## The biaxial strain in the (0001) plane at which Al2O3 (R3m) attains a given density

At what biaxial strain in the (0001) plane does the density of Al2O3 (R3m) come to 3.84 g/cm³, within 0.01 g/cm³? This is settled by calculations with PET-OMAD-S in UPET. Calculations are available only at -3, -2, -1 and 0 %.

The search starts at 0 %, which gives 3.71 g/cm³.

Since stretching a crystal usually lowers its density and the present value is too low, -2 % is the natural next setting. It yields 3.83 g/cm³. The search thus ends after two runs, the target of 3.84 g/cm³ being met within the tolerance.